A wanted shear modulus and where to find it among crystals of space group Pm-3m that contain silicon

Our task is to find, among 14 crystals of space group Pm-3m that contain silicon, a crystal with a shear modulus of 25.67 GPa, within 2.00 GPa. Each candidate is calculated in turn with PET-OMAD-S, using UPET.

Each candidate's volume per atom is already available from earlier calculations, and the table below sets these values out.

| candidate | volume per atom (Å³) |
|---|---|
| Si4GeSn3 | 20.69 |
| Mg8SiSn3 | 24.37 |
| Si4Ge3Sn | 18.52 |
| Mg8Si3Sn | 22.13 |
| Nb4Si3C | 15.19 |
| Sc3GaSi | 23.70 |
| Si | 15.81 |
| CoNi3Si8 | 12.83 |
| NiIr3Si8 | 14.64 |
| Ca3SiS | 27.81 |
| Ni3IrSi8 | 13.57 |
| Mg8SiGe3 | 21.34 |
| NiPt3Si8 | 15.18 |
| Ni3PtSi8 | 13.81 |

Within crystals of space group Pm-3m that contain silicon, earlier results show that a lower shear modulus is mostly found together with a larger volume per atom, and we let this guide the choice.

1. Beginning with NiIr3Si8, we find a shear modulus of 43.99 GPa.
2. This is too high, so a crystal with a larger volume per atom is chosen next: Si4GeSn3, with a volume per atom of 20.69 Å³. It gives 29.20 GPa.
3. If we draw a straight line through the last two results, the target falls at a volume per atom of roughly 22.13 Å³. The closest remaining candidate is Mg8Si3Sn, at 22.13 Å³, which yields 35.56 GPa.
4. The rule of thumb fails for Mg8Si3Sn, whose result lies further from the target, and this reminds us that the volume per atom is not the only influence. We carry on with the search. As the last result is too high, we pick Mg8SiSn3, whose volume per atom of 24.37 Å³ is larger, and find 26.36 GPa.

With this result inside the tolerance, we have found the crystal we were looking for.